To find which of 8 sheets that contain zinc has an energy above the bulk of 0.464 J/m², within 0.020 J/m², we run PET-OMAD-S+D3(BJ) calculations in UPET 0.3.1 on one candidate at a time. Earlier calculations give the layer spacing of each candidate:

```json
[
  {"candidate": "Zn2PBr", "form": "2 layers", "layer spacing (Å)": 6.5391},
  {"candidate": "ZnGa2S4", "form": "2 layers", "layer spacing (Å)": 11.8282},
  {"candidate": "MgZnCl4", "form": "2 layers", "layer spacing (Å)": 5.6971},
  {"candidate": "ZnBi2Se4", "form": "2 layers", "layer spacing (Å)": 12.2721},
  {"candidate": "Zn2In2S5", "form": "2 layers", "layer spacing (Å)": 15.0209},
  {"candidate": "ZnCl2", "form": "5 layers", "layer spacing (Å)": 5.2095},
  {"candidate": "Zn2AsBr", "form": "3 layers", "layer spacing (Å)": 6.5613},
  {"candidate": "Zn2NCl", "form": "4 layers", "layer spacing (Å)": 6.3321}
]
```

In earlier results for sheets that contain zinc, the energy above the bulk mostly rises with the layer spacing, so a larger layer spacing points to a higher energy above the bulk. This guides our choice. The calculation for ZnCl2, the first candidate, gives 0.273 J/m². That is too low, so the next crystal should have a larger layer spacing: Zn2PBr, with 6.5391 Å. It gives 0.451 J/m². This crystal meets the target within the tolerance, and the search ends after two runs.